To find the thickness of a film with (10-10) faces that gives AlN (wurtzite) an electron affinity of 3.16 eV (within 0.01 eV), we ran a series of PBE calculations in CP2K. Only the settings 5.4, 8.1, 10.9 and 13.6 Å can be used here, so any value in between has to be judged from these runs.

We start at 13.6 Å. This gives 3.01 eV. We began at the edge of the range of settings, and the value fell short. The search can only continue on the remaining side, and the next candidate is 8.1 Å, giving 3.16 eV. That meets the target within the tolerance, which ends the search after two runs.